### Finding the biaxial strain in the (001) plane that gives MoSiC2 (P-4m2) a chosen density

The task is to find the biaxial strain in the (001) plane at which MoSiC2 (P-4m2) has a density of 5.126 g/cm³, within 0.008 g/cm³, using PBE in VASP. The choice is limited to 0, +1, +2 and +3 %, since runs are possible only there.

At +2 %, the first run gives 5.075 g/cm³. So far the result is too low, and stretching a crystal usually lowers its density. The search therefore continues with 0 %, giving 5.179 g/cm³. A linear estimate from the last two runs puts the target near +1.0 %. The closest available setting is +1 %, which gives 5.126 g/cm³. The search therefore ends, since the result is within the tolerance.